## Finding the biaxial strain in the (10-10) plane that gives Sc2AlN3 (P-3m1) the wanted basal-plane lattice thermal conductivity at 300 K

Problem: at which biaxial strain in the (10-10) plane does the basal-plane lattice thermal conductivity at 300 K of Sc2AlN3 (P-3m1) reach 15 W/(m K), to within 1 W/(m K)? We answer this with PBEsol calculations in VASP 6.6.1. Keep in mind that calculations are available only at 0, +1, +2 and +3 %, so the answer has to be one of these settings.

We start at 0 % and obtain 23 W/(m K). Result of the first run, at an extreme setting: too high. Settings on one side are therefore excluded, and +2 % is run next. It gives 15 W/(m K). The target is met within the tolerance, and the search is complete.